Share of Ge replaced by C as a means of adjusting the volume per atom of GeSn (zinc blende)

The question was at which share of Ge replaced by C the volume per atom of GeSn (zinc blende) comes to 24.546 Å³, within 0.600 Å³. We answered it with PBEsol calculations in VASP 6.6.1. Only the settings 0, 25, 50, 75 and 100 % can be computed.

The initial run at 50 % resulted in 21.653 Å³. The value was too low, but one run cannot show the direction. We therefore ran a second calculation at 25 % and obtained 24.929 Å³. The run at 25 % gave 24.929 Å³, which meets the target of 24.546 Å³. The search took two runs.